## Screening crystals of space group I-4 that contain selenium for a target elastic constant C11

Which of these 15 crystals of space group I-4 that contain selenium has an elastic constant C11 of 55 GPa, within 2 GPa? The elastic constant C11 is calculated with PET-OMAD-S in UPET, one candidate at a time. The table below lists the mean nearest-neighbour distance of each candidate, as found in earlier calculations.

| candidate | mean nearest-neighbour distance (Å) |
|---|---|
| GaAgSiSe4 | 2.36 |
| Al2CdSe4 | 2.44 |
| ZnIn2Se4 | 2.50 |
| ZnGa2Se4 | 2.43 |
| ZnAl2Se4 | 2.41 |
| CdCu2SiSe4 | 2.38 |
| HgAl2Se4 | 2.44 |
| AlAgSiSe4 | 2.36 |
| HfZnCu2Se4 | 2.42 |
| HfHg2Se4 | 2.56 |
| In2CdSe4 | 2.61 |
| HfSnSe4 | 2.52 |
| Ga2CdSe4 | 2.45 |
| CuAgHgSiSe4 | 2.40 |
| CaMgW2Se8 | 2.42 |

Earlier results for crystals of space group I-4 that contain selenium show that those with a larger mean nearest-neighbour distance mostly have a lower elastic constant C11. This helps decide which candidate to try next.

We start with In2CdSe4, which gives 39 GPa. Too low. We move to a smaller mean nearest-neighbour distance and try HfHg2Se4 (2.56 Å), which gives 35 GPa. HfHg2Se4 didn't behave as the rule of thumb suggests, and the result drifted from the target. Other factors besides the mean nearest-neighbour distance matter here, and we keep going. Since that is too low, we pick Ga2CdSe4, whose mean nearest-neighbour distance is smaller at 2.45 Å. Its result is 52 GPa. A linear estimate from the last two results points to a mean nearest-neighbour distance of about 2.43 Å. The closest remaining candidate is ZnGa2Se4, at 2.43 Å, and it gives 60 GPa. The result is above the target, so the next candidate should have a larger mean nearest-neighbour distance. Al2CdSe4, with 2.44 Å, comes out at 53 GPa. That fits, so the search stops with this crystal.